The question for this part of the work was at what thickness of a film with (11-20) faces the surface energy of ZnSiN2 (P3m1) comes to 1.175 J/m², within 0.020 J/m². We answered it with PBEsol calculations in GPAW. Only the settings 4.6, 6.1, 7.6 and 9.1 Å were available for runs, and no values between them have been computed.

Our starting point was 4.6 Å, where the calculation gave 1.500 J/m². After the first run, made at an extreme of the range, came out too high, the direction of the search was fixed, and the following run at 7.6 Å produced 1.231 J/m². The value moved toward the target but did not reach it, so we pushed on to 9.1 Å and obtained 1.164 J/m². That is close enough to the target of 1.175 J/m², and no further runs were needed.